The question addressed here is which pressure yields a minimum direct gap of 2.719 eV for CS2 (Cmce), within 0.030 eV. It is answered by PBEsol+D3 calculations in GPAW. The geometries were not relaxed in these calculations but had been optimized earlier with HSE06+D3. The set of settings for which runs are possible is limited to 0, 0.5, 1 and 2 GPa.

The initial run is performed at 0 GPa and gives 3.415 eV. A value that was too high was obtained at the extreme setting used first, so that only one side of the range was left to be searched. The calculation with 0.5 GPa gave 3.167 eV. A straight line through the last two results reaches the target at about 1.40 GPa. The nearest available setting, 1 GPa, gives 2.998 eV. The straight line through the two latest values crosses the target at roughly 1.83 GPa. Accordingly, 2 GPa is chosen as the nearest available setting, and 2.739 eV is obtained. The result therefore agrees with the target of 2.719 eV within the tolerance, so no further runs were made. In total, four runs were required.

For reference, the full sequence of runs is provided in the table that follows.

| pressure (GPa) | minimum direct gap (eV) |
|---|---|
| 0 | 3.415 |
| 0.5 | 3.167 |
| 1 | 2.998 |
| 2 | 2.739 |